The task is to find, among 12 crystals that contain aluminium, a crystal whose elastic constant C11 is 298.13 GPa, within 10.00 GPa. Each candidate is calculated in turn with PBE as implemented in the unnamed plane-wave code.

Earlier calculations provide the formation energy for every candidate. These values are collected below.

```
candidate   structure  formation energy (eV/atom)
Al4SbAs2P       P-42m                      −0.407
MnAlNiSi        F-43m                      −0.386
TaAl3          I4/mmm                      −0.320
Al2GaTlSb4      P-4m2                      −0.075
AlGaAg2Te4        I-4                      −0.323
GaAlN2          P-4m2                      −0.893
La2YAl3O9       P-3m1                      −3.229
ScAl3In2N6       P3m1                      −0.810
Li2TiAl       Heusler                       0.063
AlGaSbAs          R3m                      −0.271
HfNbAlC         P-3m1                      −0.643
Al2SbAs         P-4m2                      −0.299
```

The choice of the next candidate follows a tendency seen in earlier results for crystals that contain aluminium, where a higher formation energy mostly goes with a lower elastic constant C11. For Al2GaTlSb4, the first candidate, the elastic constant C11 comes out as 77.32 GPa. Because this is too low, the search moves to GaAlN2, a crystal with a lower formation energy of −0.893 eV/atom. Its result is 366.06 GPa. From the last two results, a linear estimate suggests a formation energy of about −0.701 eV/atom. We therefore calculate HfNbAlC, whose formation energy of −0.643 eV/atom is the closest left, and obtain 302.82 GPa. This value agrees with the target of 298.13 GPa within the tolerance, so this crystal is the one looked for.